This example shows how to search 11 crystals that contain zirconium for a minimum direct gap of 3.22 eV, to within 0.10 eV, by calculating the minimum direct gap of one candidate at a time with RPBE in SIESTA 5.4.2.

Earlier calculations give the mean nearest-neighbour distance for every candidate, as shown here.

<table>
<tr><th>candidate</th><th>mean nearest-neighbour distance (Å)</th></tr>
<tr><td>CaZrO3 (cubic perovskite)</td><td>2.26</td></tr>
<tr><td>ZrHfO4 (P-4m2)</td><td>2.08</td></tr>
<tr><td>ZrHfO4 (P2_12_12)</td><td>2.06</td></tr>
<tr><td>Ba2ZrSnO6 (Fm-3m)</td><td>2.30</td></tr>
<tr><td>ZrSi2O6 (C2)</td><td>1.68</td></tr>
<tr><td>Ba2SrZr3O9 (P-3m1)</td><td>2.30</td></tr>
<tr><td>Zr4Co4Sb3As (P-43m)</td><td>2.63</td></tr>
<tr><td>ZrC (zinc blende)</td><td>2.22</td></tr>
<tr><td>ZrHfO4 (P4/nbm)</td><td>2.10</td></tr>
<tr><td>LiYZrHfO6 (I-4)</td><td>2.17</td></tr>
<tr><td>ZrTiO4 (Pmc2_1)</td><td>1.92</td></tr>
</table>

A helpful pattern from earlier results on crystals that contain zirconium is that a larger mean nearest-neighbour distance usually comes with a smaller minimum direct gap. We follow it when choosing.

First, Zr4Co4Sb3As: the calculation gives 1.29 eV.

Too low. Following the rule of thumb, we move to a smaller mean nearest-neighbour distance and try Ba2ZrSnO6 (2.30 Å), which gives 3.23 eV.

That falls within the tolerance, so the search among the crystals is complete.